Maximum atomic spin moment of Co2PtMo (I4/mmm) as a function of pressure

At what pressure does the maximum atomic spin moment of Co2PtMo (I4/mmm) come to 0.42 μB, within 0.01 μB? Calculations with LDA in SIESTA 5.4.2 answer this. All structures are those obtained by prior relaxation with PBEsol. The computed data cover only the settings 0, 2.5, 5, 7.5 and 10 GPa.

The first run, at 5 GPa, gives 0.48 μB. The result exceeds the target, and a single run fixes no direction, so a trial at 0 GPa is made, giving 0.60 μB.

A straight line through the last two runs reaches the target at about 7.5 GPa, and the nearest available setting, 7.5 GPa, gives 0.42 μB. This is within the tolerance of the target, and the search ends.

The table below gives every run in sequence.

```
pressure (GPa)	max. spin moment of an atom (μB)
5	0.48
0	0.60
7.5	0.42
```